The question was at which pressure the lattice parameter c of CF4 (C2/c) reaches 8.09 Å, within 0.03 Å. I answered it with PET-OMat-S+D3(BJ) calculations in UPET 0.3.1. Only 0, 0.5, 1 and 1.5 GPa are available as settings for these runs.

The run at 0 GPa came first, with 8.60 Å. With the current value too high, and given that pressure usually shortens the lattice parameters, the sensible next step was 0.5 GPa. It produced 8.33 Å. A straight line through the last two runs reaches the target at about 0.94 GPa. The nearest setting available is 1 GPa, which gave 8.20 Å. The last two runs, joined by a straight line, point to roughly 1.42 GPa. I used 1.5 GPa, the closest available, and it gave 8.07 Å. With that, the target of 8.09 Å is met within the tolerance, and the search is done.